**Screening sheets that contain bismuth for a target electron affinity**

Sought is the one among 10 sheets that contain bismuth whose electron affinity equals 1.537 eV within 0.040 eV. Each candidate is calculated in turn with PBE+D3(BJ) using SIESTA 5.4.2.

The table below lists the band gap of each candidate, taken from earlier calculations.

| candidate | form | band gap (eV) |
|---|---|---|
| Bi4Sb2Te9 | single layer | 0.91 |
| BiSbSe2I2 | single layer | 1.40 |
| BiSbI6 | 2 layers | 2.22 |
| Bi2Sb4Te7Se2 | 2 layers | 0.44 |
| BiSbS3 | single layer | 0.83 |
| ZnBi2Se4 | single layer | 0.95 |
| BiSb3Te6 | 2 layers | 0.48 |
| SrBi2O4 | single layer | 2.94 |
| Bi2Te2S | single layer | 1.03 |
| Bi3SbTe6 | single layer | 1.01 |

Guiding the choice is a trend seen in earlier results for sheets that contain bismuth: a larger band gap mostly goes with a smaller electron affinity.

A first calculation, for Bi4Sb2Te9, yields an electron affinity of 4.210 eV. Since the result is too high, the next candidate has a larger band gap. SrBi2O4, with 2.94 eV, gives 1.559 eV. This is the crystal that was looked for, and the search ends here.